Finding the right strain along [001] under uniaxial stress for a target minimum direct gap in Li5SbO5 (C2/m)

Using HSE06@PBE in GPAW 26.7.0, I looked for the strain along [001] under uniaxial stress at which the minimum direct gap of Li5SbO5 (C2/m) equals 5.07 eV to within 0.01 eV. The atomic positions and cells had been relaxed with PBEsol before I ran these calculations. Only the following settings could be computed: -3, -1.5, 0, +1.5 and +3 %.

I began with 0 %, which gives 5.13 eV. Too high, but a single run does not show which way the value moves. A second run at -3 % gives 5.19 eV. A straight line through the last two runs reaches the target at about +3.0 %. The nearest setting available is +3 %, and it gives 4.99 eV. 0 % and +3 % lie on either side of the target, so +1.5 % is the natural next step. It gives 5.07 eV. That is close enough to the target of 5.07 eV, so the search ends after four runs.